To find out which biaxial strain in the (001) plane gives Mo4SeS7 (Cm) a volume per atom of 17.789 Å³, within 0.030 Å³, we carry out a series of PBE+D3(BJ) calculations in VASP 6.6.1. Calculations are available only at the following settings: 0, +0.75, +1.5 and +2.25 %.

At +1.5 %, the first run gives 18.004 Å³. With the result too high, we can rely on a simple physical fact: stretching a crystal usually gives it more volume. The setting that this suggests next is 0 %, and it gives 17.576 Å³. Drawing a straight line through the two most recent results, the target lies at roughly +0.75 %. At the nearest setting, +0.75 %, the result is 17.792 Å³. With that, the target is met within the tolerance, and the search ends.